At what share of Se replaced by S does Zn2TeSe (P-4m2) reach a mean nearest-neighbour distance of 2.428 Å, to within 0.001 Å? Calculations with PBEsol in VASP 6.6.1 answer this. The runs are restricted to 0, 25, 50, 75 and 100 %. No other settings can be used.

Starting at 25 %, the result is 2.470 Å. Too high, then, and with one run there is no telling which direction helps. A run at 50 % follows and yields 2.443 Å. From a straight line through the last two runs, the target should lie near 64 %. A run at 75 %, the nearest setting on offer, gives 2.430 Å. Right direction, not far enough: the next run goes on to 100 % and gives 2.428 Å. The result lies within the tolerance, which ends the search after four runs.